A target elastic constant C11 among crystals of space group I4/mmm

Among 13 crystals of space group I4/mmm, we look for one with an elastic constant C11 of 359.7 GPa ± 20.0 GPa. Candidates are calculated one by one with PET-OMat-S in UPET. From earlier calculations, the candidates have the following mean nearest-neighbour distances:

```
candidate	mean nearest-neighbour distance (Å)
ZrCu2Si2	2.435
Sn5Te4S	3.061
Nb2VCN2	2.114
AlCu8	2.566
SrMnBiAs	2.929
Hf2WC3	2.228
Cd6SnSe7	2.851
La2FeO4	2.147
SnPb4Se5	3.070
Mn2Al	2.413
Ta3Nb2	2.872
Pb5Te4S	3.149
TaW5Mo2	2.766
```

In earlier results for crystals of space group I4/mmm, mean nearest-neighbour distances and elastic constants C11 mostly move in opposite directions. A larger mean nearest-neighbour distance thus suggests a lower elastic constant C11.

First candidate: SrMnBiAs, with 57.5 GPa. Since the value is too low, the next candidate has a smaller mean nearest-neighbour distance: Hf2WC3, with 2.228 Å. Result: 479.3 GPa. By a straight line through the last two points, the target lies near a mean nearest-neighbour distance of 2.427 Å. ZrCu2Si2, with 2.435 Å, comes closest and gives 217.2 GPa. Drawing a straight line through the last two results gives a mean nearest-neighbour distance of about 2.322 Å. The closest remaining crystal is Mn2Al, at 2.413 Å, with 369.6 GPa. With this result the target 359.7 GPa is met, and this crystal is the answer.